A target band gap among crystals of space group Cm

Among 11 crystals of space group Cm, we look for one with a band gap of 2.06 eV, to within 0.07 eV. Candidates are calculated one after another with r2SCAN+D3(BJ) in GPAW. Before these calculations, the structures were relaxed with PBE+D3(BJ).

The table below gives the known mean atomic mass of each candidate.

```
candidate     mean atomic mass (u)
GaIn2Se2S                       82
Ga2TeSe                         87
GaInSe2                         86
Al2GaB3N6                       20
Ga4Te3Se2S                      85
Ga7InSe4S4                      65
Si3Ge3As2P4                     48
In2SeS                          85
AlCuBr2Cl2                      54
Al2In4Se3S3                     71
AlGaIn4Se3S3                    74
```

Earlier results for crystals of space group Cm show that those with a higher mean atomic mass mostly have a smaller band gap. This guides the choice of the next candidate.

1. We start with AlGaIn4Se3S3. The result is 1.70 eV.
2. Since the value is below the target, we move to a lower mean atomic mass and take Al2In4Se3S3, whose mean atomic mass is 71 u. The result is 1.57 eV.
3. The result for Al2In4Se3S3 moved away from the target, against the rule of thumb. The mean atomic mass is therefore not all that counts. The search continues. Since the value is below the target, we move to a lower mean atomic mass and take AlCuBr2Cl2, whose mean atomic mass is 54 u. The result is 2.01 eV.

The result is within the tolerance, so this is the crystal that was looked for.